The target is an ionisation energy of 7.96 eV, with a tolerance of 0.20 eV, and the candidates are 11 films with (010) faces. Their ionisation energy is calculated one by one with PBE0@PBE in GPAW. The crystal structures were not relaxed with the method used for the properties but, in a preceding step, with PBE. The following table collects the band gap of every candidate, taken from earlier calculations.

| candidate | crystal structure | film | band gap (eV) |
|---|---|---|---|
| YNbO4(010) | C2/c | 16.6 Å | 6.11 |
| AlGa2InP4(010) | Cm | 9.9 Å | 2.41 |
| ZrO2(010) | P2_1/c | 7.9 Å | 4.30 |
| Ca2ClF3(010) | – | 8 Å, Cl at the surface | 5.86 |
| YTaO4(010) | P2/c | 11.1 Å | 6.77 |
| Si2N2O(010) | Cmc2_1 | 11.1 Å | 5.28 |
| Ta2O5(010) | Pmmn | 19.7 Å | 3.57 |
| HfO2(010) | P2_1/c | 7.8 Å | 4.13 |
| CaF2(010) | – | 8 Å, F at the surface | 8.72 |
| Na2Te(010) | Pnma | 7.2 Å | 3.03 |
| AlIn2As2P(010) | Cm | 8.4 Å | 2.55 |

For films with (010) faces, it is known from earlier results that the band gap and the ionisation energy mostly rise together: those with a larger band gap tend to have a higher ionisation energy. This served as a guide in choosing.

The first calculation is made for AlIn2As2P(010) and gives 5.94 eV.

The value falls short of the target, and the search therefore moves to a larger band gap. For Si2N2O(010), with a band gap of 5.28 eV, the result is 7.91 eV.

With this result the search is complete: this crystal is the one that was looked for, and it took two runs to find it.